**Screening crystals of space group P3m1 for a target maximum zone-centre phonon frequency without LO shift**

Worked exercise: from a list of 12 crystals of space group P3m1, identify one with a maximum zone-centre phonon frequency without LO shift of 321.47 cm⁻¹, give or take 20.00 cm⁻¹. The calculations use LDA in VASP and are done one by one.

We start from the following table, which gives the known mean atomic mass of each candidate.

```
candidate,mean atomic mass (u)
CdHgTeSe,130
MgZnSe2,62
Ga2InAs2N,70
CaZnO2,34
GaAgO2,52
In3AsP2,80
Al3Sb3As5P,71
In2CS,68
LuYO3,62
Si7PbC8,31
B6Sb5P,59
YScO3,36
```

We are guided by earlier results for crystals of space group P3m1: within this group, a higher mean atomic mass mostly goes with a lower maximum zone-centre phonon frequency without LO shift. We begin with In2CS, and its maximum zone-centre phonon frequency without LO shift is found to be 546.06 cm⁻¹. Since the value is too high, we choose In3AsP2, with a higher mean atomic mass of 80 u, and obtain 327.52 cm⁻¹. This crystal is therefore the one we wanted, found after two runs.